## Films with (11-20) faces: selection by ionisation energy

Which of 13 films with (11-20) faces has an ionisation energy of 5.12 eV, within 0.07 eV? Candidates are calculated one by one with HSE06@PBE in GPAW 26.7.0. The crystal structures used here had been relaxed with PBEsol.

For each candidate, band gap is already known from earlier calculations:

```
candidate	crystal structure	film	band gap (eV)
AlAgO2(11-20)	P6_3/mmc	5.8 Å	2.869
ZnHgS2(11-20)	R3m	5.9 Å	2.536
MgSiN2(11-20)	R3m	6.2 Å	2.979
Ge2TeS(11-20)	R3m	10.0 Å	0.945
Al2SbP(11-20)	R3m	8.2 Å	1.455
AlN(11-20)	wurtzite	7.8 Å	4.019
Mg2Zn2Se3O(11-20)	–	8 Å, O at the surface	3.231
NaLaO2(11-20)	R-3m	7.3 Å	3.717
GaAs(11-20)	wurtzite	10.0 Å	1.803
CdZnS2(11-20)	P3m1	5.9 Å	3.332
LaLuY2O6(11-20)	P3m1	7.4 Å	4.272
GaSb(11-20)	wurtzite	6.5 Å	0.960
MgTe(11-20)	wurtzite	20.5 Å	3.365
```

Earlier results on films with (11-20) faces show a trend: where band gap is larger, ionisation energy is mostly higher. Candidates are chosen with this in mind.

1. The first crystal calculated is AlN(11-20), with an ionisation energy of 6.58 eV.
2. Result too high. Next candidate Al2SbP(11-20), band gap 1.455 eV, smaller than before. Result 5.44 eV.
3. The result is above target, so Ge2TeS(11-20), with a smaller band gap of 0.945 eV, is next. It gives 4.91 eV.
4. From a linear estimate, the target lies at a band gap of about 1.147 eV. GaSb(11-20) has 0.960 eV and yields 5.21 eV.

After four runs, the search stops here. The trend in the results and the search rule place the wanted band gap between 0.945 eV and 0.960 eV, and no untried crystal has a value there. The nearest was GaSb(11-20)'s, at 5.21 eV.